To find which of 11 films that contain silicon reaches an ionisation energy of 4.446 eV (within 0.080 eV), candidates were run one by one with PBEsol in GPAW. Structures used here had been relaxed beforehand with PBE.

Known values of the band gap, from earlier calculations, are as follows.

| candidate | crystal structure | film | band gap (eV) |
|---|---|---|---|
| SiSn(110) | zinc blende | 4.3 Å, H-capped | 1.848 |
| ZrSiC2(010) | Pmc2_1 | 6.2 Å | 0.207 |
| SiGe6(100) | C2/m | 16.3 Å, H-capped | 0.519 |
| SiS2(110) | I-42d | 14.0 Å | 2.454 |
| Si3C(11-20) | R3m | 3.4 Å | 0.763 |
| Si2SeO3(0001) | – | 7 Å, Se at the surface | 2.299 |
| SiGeSn2(11-20) | R3m | 6.5 Å, H-capped | 1.089 |
| Si4GeC(010) | Cm | 3.6 Å | 0.829 |
| SiGe2Sn3C6(010) | Cm | 15.3 Å | 0.450 |
| Si2GeSn(11-20) | R3m | 4.1 Å, H-capped | 1.997 |
| SnGeSiC(11-20) | R3m | 7.5 Å | 0.168 |

For films that contain silicon, earlier results link a larger band gap to a higher ionisation energy in most cases. The choice of candidates follows that trend.

Run 1: Si4GeC(010), with 5.051 eV. The value is above target. A smaller band gap should help, so SnGeSiC(11-20) (band gap 0.168 eV) was run next and gives 4.473 eV. The crystal meets the requirement, so no further candidates are checked. Total: two runs.